This report tracks a search: we vary the thickness of a film with (11-20) faces for Ti2CN (R-3m) until its work function reaches 3.567 eV within 0.004 eV, calculating with r2SCAN in the unnamed plane-wave code. At present the workflow accepts just the settings 4.5, 6, 7.5 and 9 Å.

We start at 6 Å and get 3.579 eV. Too high so far. To learn which way to go, we add a run at 9 Å, which gives 3.544 eV. With the target bracketed by 6 Å and 9 Å, we choose 7.5 Å next and obtain 3.568 eV. This falls within the tolerance, which completes the search in three runs.

All runs so far appear in the following table in the order in which they were made.

```
thickness (Å)	work function (eV)
6	3.579
9	3.544
7.5	3.568
```